## Finding a crystal with a target mean nearest-neighbour distance among crystals of space group Pm

Among 9 crystals of space group Pm, the goal is a mean nearest-neighbour distance of 2.50 Å, within 0.01 Å. Candidates are calculated individually with MEAM using LAMMPS.

For each candidate, the known mean atomic mass is given in the following table.

```
candidate    mean atomic mass (u)
Ni5Pd3                         77
Fe4CoNi                        57
CoPd                           83
Ti3Al2Ni3                      47
MnFeCoNi2                      57
Si5C3                          22
Co5Pd3                         77
MnFe4Co3                       57
Mn2FeCo2Ni7                    58
```

Among crystals of space group Pm, the earlier results show a trend: a higher mean atomic mass mostly comes with a larger mean nearest-neighbour distance. This tells us where to look. The first candidate, CoPd, gives 2.60 Å. That is too high, so the next candidate should have a lower mean atomic mass: Co5Pd3, with 77 u. It gives 2.53 Å. Since the result is too high, I moved to a crystal with a lower mean atomic mass, namely Mn2FeCo2Ni7 (58 u), which gives 2.50 Å. With this result the crystal counts as a match for 2.50 Å, and no further candidates need to be checked.